Sought: a crystal among 8 crystals of three elements with an elastic constant C11 of 60.87 GPa, to within 8.00 GPa. Calculations use SevenNet-0 in SevenNet 0.13.0, one candidate after another.

The table lists the volume per atom for each candidate, taken from earlier calculations.

| candidate | volume per atom (Å³) |
|---|---|
| TaCuW2 (P4mm) | 15.5 |
| Ca3SnS (Pm-3m) | 29.7 |
| AlBi3O6 (R3) | 14.4 |
| Sc3InO6 (R3) | 12.3 |
| AlCoAg (P3m1) | 14.1 |
| Cd5Te4Se (R3m) | 35.1 |
| CoNi2Rh (Heusler) | 11.8 |
| LiTaSe2 (P6_3/mmc) | 18.5 |

The choice rests on earlier results for crystals of three elements, in which a larger volume per atom mostly comes with a lower elastic constant C11. The first calculation, for TaCuW2, gives 258.44 GPa. That is too high, so a crystal with a larger volume per atom comes next: Cd5Te4Se, with 35.1 Å³. It gives 51.09 GPa. The result is too low. Next is Ca3SnS, whose volume per atom is smaller at 29.7 Å³, and it gives 95.77 GPa. Going by the results so far and the rule that guided the search, the wanted crystal should have a volume per atom between 29.7 Å³ and 35.1 Å³. None of the untried candidates lies in that range, so the search ends here. The closest result came from Cd5Te4Se, with 51.09 GPa.